Search over biaxial strain in the (0001) plane for the minimum direct gap of W2SeS3 (P3m1)

Target: minimum direct gap of 1.299 eV for W2SeS3 (P3m1), within 0.030 eV. Setting to vary: biaxial strain in the (0001) plane. Calculations with MS2 in GPAW. Crystal structures: relaxed with PBE+D3(BJ) first. The values here were calculated on those. Settings are limited to -2.4, -1.2, 0, +1.2 and +2.4 %. Other values cannot be run.

Run 1, at 0 %, gives 1.467 eV. Over the target. A second setting is needed, +1.2 %. Result is 1.302 eV. This meets the target of 1.299 eV. Done after two runs.